### Finding the strain along [001] under uniaxial stress at which SiO2 (rutile) reaches a target electronic permittivity

Using PBEsol in Quantum ESPRESSO 7.5, we search for the strain along [001] under uniaxial stress at which the electronic permittivity of SiO2 (rutile) equals 3.534 within 0.004. You can only run the calculation at the following settings: 0, +1.5, +3 and +4.5 %.

The first run, at 0 %, gives 3.479. With +1.5 %, the next run gives 3.506. This is the only direction left, because the first run used the last setting at one end of the range and its value was too low. A straight line through the last two runs reaches the target at about +3.1 %. The nearest available setting is +3 %, which gives 3.536. That is close enough to the target of 3.534, and we stop after three runs.